### Film height of WTeSe (single layer) as a function of biaxial strain in its plane

For WTeSe (single layer), we look for the biaxial strain in its plane at which the film height equals 3.406 Å within a tolerance of 0.006 Å. The answer is found by running PBEsol calculations in GPAW at several settings. Calculations in this data set can be run only at 0, +1.5, +3 and +4.5 %, and no intermediate settings are available.

Starting at 0 %, the value obtained is 3.488 Å.

The search began at one end of the settings, where the result turned out too high. Only one direction was left open after that, and the following run, at +3 %, gave 3.409 Å. The result falls within the tolerance around the target 3.406 Å, which ended the search after two runs.